### Screening of crystals of space group R-3c by band gap

Among 13 crystals of space group R-3c, a crystal with a band gap within 0.20 eV of 2.29 eV is sought. Each candidate is calculated in turn with r2SCAN, using the unnamed plane-wave code.

The volume per atom of each candidate, known from earlier calculations, is listed below.

```
candidate  volume per atom (Å³)
AlBO3                       7.9
ScAlO3                      9.4
MgCO3                       9.3
LaInO3                     14.1
Zr3O2                      14.4
LiTaO3                     10.6
TiAl5                      15.9
Al2S3                      17.2
Mo2O3                      10.5
TaAgO3                     12.1
GaBO3                       8.6
NbAl5                      16.1
Ni3C                        9.6
```

The choice is guided by earlier results for crystals of space group R-3c, in which a larger volume per atom mostly coincides with a smaller band gap. A first calculation for GaBO3 gives 5.04 eV. This is too high, so a crystal with a larger volume per atom is next: TaAgO3, with a volume per atom of 12.1 Å³. It gives 2.32 eV. The crystal matches the target value 2.29 eV within the tolerance, which ends the search.